**Searching crystals of 5 elements for a target band gap**

Which of 12 crystals of 5 elements has a band gap of 1.40 eV, within 0.10 eV? We calculate the band gap for one candidate at a time, using revPBE in SIESTA. The structures used here come from an earlier relaxation with PBEsol. For each candidate, the mean atomic mass is known in advance. The values are listed here.

| candidate | structure | mean atomic mass (u) |
|---|---|---|
| LiY3TeSeS3 | P-6 | 64.05 |
| ScInSiGeO7 | P1 | 33.86 |
| KY3TeSeS3 | P-6 | 67.62 |
| La2YScBe4O10 | P1 | 33.76 |
| ZnBeGeSnP4 | I-4 | 48.70 |
| Zn2Cd2Te2SeS | P3m1 | 90.23 |
| BaSrTiNbO6 | P4mm | 46.17 |
| SrLi2TaNbO7 | P4/mmm | 40.61 |
| SrLi2TaNbO7 | I4mm | 40.61 |
| Zn2Be2Te2SeS | P3m1 | 64.38 |
| NaLiAsPN4 | I-4 | 23.98 |
| LaTiAlPbO6 | F-43m | 51.70 |

Among crystals of 5 elements, a higher mean atomic mass mostly goes with a smaller band gap. This is known from earlier results. It guided my choice.

1. First we calculate ScInSiGeO7. It gives 3.47 eV.
2. The result is above the target. The next candidate should have a higher mean atomic mass. We choose LiY3TeSeS3, at 64.05 u. It gives 1.61 eV.
3. The last two results give a linear estimate of about 67.46 u for the mean atomic mass. Among those left, KY3TeSeS3 is nearest, at 67.62 u. It gives 1.21 eV.
4. Since the result is too low, we look for a lower mean atomic mass. Zn2Be2Te2SeS has 64.38 u. Its result is 1.37 eV.

The value is close enough to 1.40 eV. This crystal is the answer.